We determine the share of S replaced by Te at which GaS (single layer) has a band gap of 2.468 eV. The tolerance is 0.060 eV. Calculations use HSE06@PBE as implemented in GPAW. Structural relaxation preceded these calculations and used PBE. Calculations are available only at 0, 16.7, 66.7, 83.3 and 100 %.

The initial setting is 83.3 %. It yields 2.215 eV. The result lies below the target. A second run at 100 % is needed to find the direction. It yields 2.051 eV.

A linear estimate from the last two runs points to about 58 %. We run the closest available setting, 66.7 %. This yields 2.433 eV. It matches 2.468 eV within the tolerance. The search ends after three runs.